A series of PET-OMat-S+D3(BJ) calculations in UPET was undertaken to establish the biaxial strain in the (0001) plane at which the strain normal to the plane of ZrSn4S10 (P-3m1) lies within 0.1 % of 0.5 %. The available settings are limited to -1.6, -0.8, +0.8 and +1.6 %, and calculations at intermediate values are not possible.

The initial run was made at -1.6 % and produced 1.1 %. Because a crystal that is stretched in a plane usually gets thinner across it, a value that is too high indicates which side of the range to pursue. The run at +0.8 % was chosen on that basis and yields -0.8 %. On a straight-line estimate through the last two results, the target lies at about -0.84 %. The next run was therefore made at -0.8 %, the nearest possible setting, and gave 0.5 %. The search is therefore complete, having required three runs in total.